Calculations with PBEsol, run in VASP, are used to locate the biaxial strain in the (100) plane at which the minimum direct gap of Ag2SO4 (Fddd) comes to 1.522 eV, with a tolerance of 0.010 eV. Calculations are available at -3, -2, -1 and 0 % and at no other settings.

At 0 %, the starting point, the result is 1.365 eV.

The first run was placed at one end of the range of settings, and its result came out too low. Only settings on one side are left to try, so the search moves to -1 %, which gives 1.442 eV.

A linear estimate from the last two results puts the target near -2.0 %. The closest setting that can be used is -2 %, where the result is 1.516 eV.

Here the result agrees with the target of 1.522 eV to within the tolerance, and the search closes after three runs.